### Which of the crystals that contain sodium has the wanted elastic constant C11

Which of 11 crystals that contain sodium has an elastic constant C11 of 32.98 GPa, within 5.00 GPa? We calculate the elastic constant C11 one candidate at a time with PET-MAD-S 1.6 in UPET.

We already have the mean nearest-neighbour distance of every candidate from earlier calculations. The table shows them.

```
candidate            mean nearest-neighbour distance (Å)
NaSbF4 (R-3m)                                       2.28
NaSbN2 (I-42d)                                      2.11
Na3AsS3 (R3c)                                       2.51
NaCaLaCl6 (P312)                                    2.77
Na2TiCrO6 (P4/mmm)                                  1.99
NaMgP (P4/nmm)                                      2.69
Cs2Na2PBr (P4mm)                                    3.16
NaAsNF (R3m)                                        2.09
Na8Al3InPb4 (P-6m2)                                 3.12
NaAsF4 (R-3m)                                       2.16
Cs2NaScCl6 (Fm-3m)                                  2.76
```

In crystals that contain sodium, a lower elastic constant C11 mostly goes with a larger mean nearest-neighbour distance, according to earlier results. This guides the search. We start with Na2TiCrO6, which gives 367.42 GPa. Since the result is too high, the next candidate has a larger mean nearest-neighbour distance: Cs2Na2PBr, at 3.16 Å, giving 33.79 GPa. This crystal is the one we were looking for.